The biaxial strain in the (001) plane at which the volume per atom of Si5Sn (I-4m2) comes to 23.581 Å³, within 0.070 Å³, is sought. Calculations were performed with GFN1-xTB in tblite 0.8.0. No settings other than -3, -1.5, 0, +1.5 and +3 % were considered in the calculations.

A first run is made at 0 %. It gives 23.399 Å³. The next run used +1.5 %, which gave 23.727 Å³. This setting was chosen on the side indicated by physics, since stretching a crystal usually gives it more volume and the preceding value was too low. The closest result, 23.727 Å³, was obtained with +1.5 %, but it lies outside the tolerance, as does the result for the other neighbouring setting. Of the two settings, 0 % and +1.5 %, neither reaches 23.581 Å³, which lies between their results. Linear interpolation gives about +0.8 %.